This entry seeks the biaxial strain in its plane at which ZrS2 (single layer) has a minimum direct gap of 1.146 eV. A deviation of 0.006 eV is accepted. The runs use PBEsol in Quantum ESPRESSO. The permitted settings are -1.5, 0, +1.5 and +3 %. Runs at other settings are not possible.

Starting at +3 % gives a value of 1.022 eV. The opening run used the extreme setting at one end. Its value lay below the target. The remaining candidates all lie on one side of it. Of these, 0 % comes next. It yields 1.117 eV. A linear estimate from the last two runs puts the target near -0.9 %. The run is made at -1.5 %, the closest setting. The result is 1.149 eV. This is close enough to the target. No further runs are needed.